Using PBEsol in SIESTA, we searched for the share of Ge replaced by Si giving a lattice parameter b of 3.4871 Å for Ni2PdPtGe4 (Pm), to within 0.0070 Å. The search was limited to the settings for which runs were possible, namely 0, 25, 50, 75 and 100 %.

We started at 100 %, which gave 3.4202 Å. With the first run at one end of the range and its value too low, the remaining settings all lay on one side. We ran 50 % next and obtained 3.4873 Å. The value was within the tolerance, which ended the search. Between the runs, interpolation gave about 50.1 % for exactly 3.4871 Å.